# A search among crystals that contain molybdenum for a prescribed shear modulus

The task is to identify which of 8 crystals that contain molybdenum has a shear modulus of 202.68 GPa, within 5.00 GPa. The shear modulus is calculated with PBEsol in the unnamed code, one candidate at a time.

The table below lists the formation energy of the candidates, taken from earlier calculations.

| candidate | formation energy (eV/atom) |
|---|---|
| TiMoGe (P3m1) | -0.05 |
| WMoSiGe3 (Cm) | -0.22 |
| W2MoS9 (Cmmm) | -0.08 |
| CoCu2Mo (P4mm) | 0.14 |
| TiVMoC2 (R3m) | -0.55 |
| ZrNbMo2 (Heusler) | -0.02 |
| NbMo (P2_1/m) | -0.09 |
| TaWMoN3 (R3) | -0.72 |

In earlier results for crystals that contain molybdenum, the crystals with a higher formation energy mostly have a lower shear modulus. The search makes use of this.

The first calculation, for ZrNbMo2, gives 45.75 GPa. Since the result is too low, the search moves to a lower formation energy. The candidate TaWMoN3, whose formation energy is -0.72 eV/atom, gives 202.62 GPa. This result matches the target within the tolerance, so the crystal is the one being looked for. The search required two runs.